At which shear strain between [11-20] and [1-100] does the band gap of CdCN2 (R-3m) reach 2.95 eV, within 0.01 eV? Calculations with AK13 in VASP answer this. The crystal structures were relaxed beforehand with r2SCAN, a different method from the one used for these values. Calculations are available only at the following settings: 0, +1.2, +2.4 and +3.6 %.

Our starting point is +3.6 %, which gives 2.92 eV. Since the first run already sat at one end of the range of settings and its value was too low, the remaining candidates all lie on one side of it. Of these, +1.2 % comes next, and it gives 2.98 eV. From a straight line through the two most recent results, the target lies at about +2.4 %. So the next run is at +2.4 %, the nearest available setting. It gives 2.95 eV. The search therefore ends after three runs, since the result is within the tolerance.

To summarize, the table that follows gives each run in turn, in the order in which they were made.

| strain (%) | band gap (eV) |
|---|---|
| 3.6 | 2.92 |
| 1.2 | 2.98 |
| 2.4 | 2.95 |